A target volume per atom among crystals of the CsCl type

Which of 11 crystals of the CsCl type has a volume per atom of 22.375 Å³, within 0.600 Å³? We calculate the volume per atom for one candidate at a time, with CHGNet 0.3.0 in the chgnet package. The table gives the known mean atomic mass of each candidate.

<table>
<tr><th>candidate</th><th>mean atomic mass (u)</th></tr>
<tr><td>TmZn</td><td>117</td></tr>
<tr><td>BeNi</td><td>34</td></tr>
<tr><td>BaCd</td><td>125</td></tr>
<tr><td>CoPd</td><td>83</td></tr>
<tr><td>HfSb</td><td>150</td></tr>
<tr><td>LaZn</td><td>102</td></tr>
<tr><td>YCu</td><td>76</td></tr>
<tr><td>MnFe</td><td>55</td></tr>
<tr><td>LuAu</td><td>186</td></tr>
<tr><td>TiRu</td><td>74</td></tr>
<tr><td>HfV</td><td>115</td></tr>
</table>

Earlier data on crystals of the CsCl type show a trend. Those with a higher mean atomic mass mostly also have a larger volume per atom. We let this trend guide the search.

First we calculate HfV. We get 17.854 Å³. Too low. HfSb has a higher mean atomic mass, 150 u. Its result is 22.430 Å³. This crystal meets the target. No further calculation is needed.